Co5Ni3SiGe3 (P3m1): finding the pressure for a given maximum atomic spin moment

The maximum atomic spin moment of Co5Ni3SiGe3 (P3m1) is to be brought to 0.397 μB, within 0.008 μB, by choosing the pressure. Each run is a PBEsol calculation in GPAW. The runs are restricted to 0, 4, 8 and 12 GPa, and no other settings are available.

A first calculation at 0 GPa yields 0.414 μB.

The first run, at the outermost setting, gave a value that is too high. With that, the search can only move in one direction. Next comes 4 GPa, with a result of 0.372 μB. Between the neighbouring settings 0 GPa and 4 GPa the result passes 0.397 μB, but neither comes within the tolerance. The best available is 0 GPa, giving 0.414 μB. Drawing a straight line between the two results, the target would be reached at about 1.6 GPa.